The band gap was to come to 0.340 eV, within 0.050 eV, for one of 10 crystals of space group I-42m that contain tellurium. The candidates were calculated singly with AM05 in SIESTA. Earlier calculations had already given the volume per atom of every candidate. These values are listed below.

| candidate | volume per atom (Å³) |
|---|---|
| TiCdCu2Te4 | 28.8 |
| Cu2HgPbTe4 | 31.3 |
| LiAlCd2Te4 | 32.1 |
| CdCu2PbTe4 | 31.3 |
| Mg2GaAgTe4 | 32.2 |
| AlCd2CuTe4 | 30.6 |
| GaIn3Te4 | 31.0 |
| Al3GaTe4 | 26.7 |
| AlCd2AuTe4 | 32.0 |
| AlCd2AgTe4 | 32.2 |

The candidates were ordered using earlier results for crystals of space group I-42m that contain tellurium: in those, a larger volume per atom mostly meant a larger band gap.

1. First, LiAlCd2Te4 was calculated: 1.693 eV.
2. Being too high, the result pointed to a smaller volume per atom. TiCdCu2Te4 (28.8 Å³) was calculated next and gave 0.318 eV.

This one fell within the tolerance and was taken as the result of the search for 0.340 eV.